This search aimed to find, among 13 bismuth-doped crystals, one whose substitution energy came within 0.300 eV of 3.827 eV. Each candidate was calculated in turn with PET-OMat-S using UPET 0.3.1.

Before the search, the change in volume per atom of every candidate was available from earlier work, and these values were tabulated as follows.

| candidate | crystal structure | defect | change in volume (%) |
|---|---|---|---|
| ScS | rock salt | Bi-doped, cell of 54 atoms | 3.0 |
| SiGeSnN4 | Pm | Bi-doped, cell of 28 atoms | 2.7 |
| ZrHfTi2N4 | I-4m2 | Bi-doped, cell of 32 atoms | 3.9 |
| WSiGe | I4mm | Bi-doped, cell of 27 atoms | 3.2 |
| TaNbVN3 | R3 | Bi-doped, cell of 24 atoms | 4.2 |
| Si5GeN8 | Pm | Bi-doped, cell of 42 atoms | 3.9 |
| MgSnSb2 | R3m | Bi-doped, cell of 28 atoms | 0.7 |
| Pd2Si | antifluorite | Bi-doped, cell of 24 atoms | 5.0 |
| CaMn2Sb2 | P-3m1 | Bi-doped, cell of 30 atoms | 0.2 |
| CdSnO3 | R32 | Bi-doped, cell of 30 atoms | 2.1 |
| Si4SnC5 | P3m1 | Bi-doped, cell of 40 atoms | 0.7 |
| PbF2 | Pnma | Bi-doped, cell of 24 atoms | -1.5 |
| Ag4SeS | Amm2 | Bi-doped, cell of 24 atoms | -0.6 |

Previous results for bismuth-doped crystals indicated that the change in volume per atom and the substitution energy mostly rose together, with a larger change in volume per atom usually meaning a higher substitution energy. This informed the selection.

The search began with Bi-doped TaNbVN3, which gave 6.884 eV.

As the result lay above the target, Bi-doped CdSnO3 was taken next for its smaller change in volume per atom of 2.1 %, and it gave 2.001 eV.

A straight line through the last two results placed the target at a change in volume per atom of about 2.9 %. Of the remaining candidates, Bi-doped ScS came nearest, with 3.0 %, and gave 4.798 eV.

Based on a linear estimate from the last two results, the target corresponded to a change in volume per atom of about 2.7 %. Next came Bi-doped SiGeSnN4, the nearest remaining candidate (2.7 %), which gave 3.969 eV.

It was thus the crystal the search had aimed at, and no further candidates were examined.